Using rev-vdW-DF2 in VASP, we determined the pressure required for the density of Al3B5N8 (Pmm2) to equal 2.633 g/cm³ within 0.020 g/cm³. Runs are available at 0, 1.5, 3 and 6 GPa and at no other settings.

The first run was performed at 6 GPa and gave 2.800 g/cm³. It is known that pressure raises the density. With the current value too high, the search moved to 3 GPa, where the result was 2.676 g/cm³.

From a linear estimate through the last two runs, the target should be reached at roughly 2.0 GPa. At 1.5 GPa, the closest accessible setting, the value was 2.598 g/cm³. Although the target of 2.633 g/cm³ is bracketed by the results for 1.5 GPa and 3 GPa, two neighbouring settings, neither lies within the tolerance, so the search stops without a match. The closest result is 2.598 g/cm³, obtained with 1.5 GPa. Interpolating linearly, the target would be reached at roughly 2.2 GPa.